Which of the 10 crystals of three elements has an elastic constant C12 of 32 GPa? A result within 4 GPa is accepted, and the elastic constant C12 is obtained for each candidate separately from MACE-MPA-0 calculations in MACE. The following values of the mean nearest-neighbour distance are available from earlier calculations.

```json
[
  {"candidate": "CuGeSe3", "structure": "R3c", "mean nearest-neighbour distance (Å)": 2.5264},
  {"candidate": "V2CrFe", "structure": "Heusler", "mean nearest-neighbour distance (Å)": 2.5050},
  {"candidate": "Ba4TeSe3", "structure": "Pm-3m", "mean nearest-neighbour distance (Å)": 3.3899},
  {"candidate": "BaCa3O", "structure": "Pm-3m", "mean nearest-neighbour distance (Å)": 2.8784},
  {"candidate": "Ti3InC", "structure": "Pm-3m", "mean nearest-neighbour distance (Å)": 2.2889},
  {"candidate": "Ba3GeSe4", "structure": "Pm-3m", "mean nearest-neighbour distance (Å)": 3.2453},
  {"candidate": "AlNi3C", "structure": "Pm-3m", "mean nearest-neighbour distance (Å)": 2.0395},
  {"candidate": "SrCd2Sb2", "structure": "P-3m1", "mean nearest-neighbour distance (Å)": 3.0136},
  {"candidate": "Cr3FeO6", "structure": "R3", "mean nearest-neighbour distance (Å)": 2.0005},
  {"candidate": "Ga4Sb3P", "structure": "P-43m", "mean nearest-neighbour distance (Å)": 2.5135}
]
```

For crystals of three elements, earlier results indicate that the elastic constant C12 is mostly lower where the mean nearest-neighbour distance is larger. This trend is used in choosing the next candidate.

The first candidate is V2CrFe, and its elastic constant C12 is found to be 162 GPa. Since the result exceeds the target, the next candidate should have a larger mean nearest-neighbour distance. Ba4TeSe3 is chosen (3.3899 Å), and 14 GPa is obtained. From a linear estimate based on the last two results, the target should be met at a mean nearest-neighbour distance near 3.2823 Å. The closest candidate left is Ba3GeSe4, with 3.2453 Å, for which 17 GPa is obtained. The linear estimate from the last two results is a mean nearest-neighbour distance of about 2.5223 Å. Since CuGeSe3, at 2.5264 Å, is the closest candidate remaining, it is calculated next, giving 57 GPa. If the last two results are joined by a straight line, the target corresponds to a mean nearest-neighbour distance of roughly 2.9757 Å. Among those not yet calculated, SrCd2Sb2 (3.0136 Å) is nearest, and the result is 32 GPa. This crystal is therefore the one sought, and the search is ended.